# Screening films that contain zinc for a chosen electron affinity

The question is which of 13 films that contain zinc has an electron affinity of 3.354 eV. A tolerance of 0.060 eV is allowed. Each candidate is calculated one at a time with LDA in SIESTA 5.4.2. The geometry of each crystal was first relaxed with PBEsol.

The table gives the band gap for each candidate. These values come from earlier calculations.

| candidate | crystal structure | film | band gap (eV) |
|---|---|---|---|
| Zn5Se2S3(11-20) | R3m | 5.8 Å | 2.8 |
| Mg5Zn10Te9Se6(100) | – | 11 Å, Se at the surface | 1.7 |
| Zn4CdTe5(11-20) | R3m | 8.7 Å | 1.9 |
| Zn2Cd3Se2S3(11-20) | R3m | 6.1 Å | 2.0 |
| Zn2SeS(11-20) | R3m | 5.8 Å | 2.3 |
| Zn2TeS(11-20) | R3m | 6.1 Å | 1.8 |
| ZnHgS2(11-20) | P3m1 | 7.9 Å | 1.8 |
| ZnCdO2(11-20) | P3m1 | 6.8 Å | 1.0 |
| InGaZnO4(11-20) | R3m | 8.3 Å | 1.5 |
| Zn4CdS5(11-20) | R3m | 5.8 Å | 2.6 |
| Mg3Zn2O5(100) | C2/m | 17.3 Å | 0.3 |
| ZnGeAsP(11-20) | R3m | 3.9 Å | 1.1 |
| ZnGeN2(100) | Pna2_1 | 8.2 Å | 1.2 |

Earlier results for films that contain zinc show a pattern. Those with a larger band gap mostly have a smaller electron affinity. This guides the choice.

The search begins with Zn2TeS(11-20). It gives 3.865 eV.

The result lies above the target. So we move to a larger band gap. Zn4CdS5(11-20), with 2.6 eV, gives 3.731 eV.

Too high. The next candidate needs a larger band gap. We take Zn5Se2S3(11-20), at 2.8 eV. The result is 3.359 eV.

That is the crystal we wanted. The search took three runs.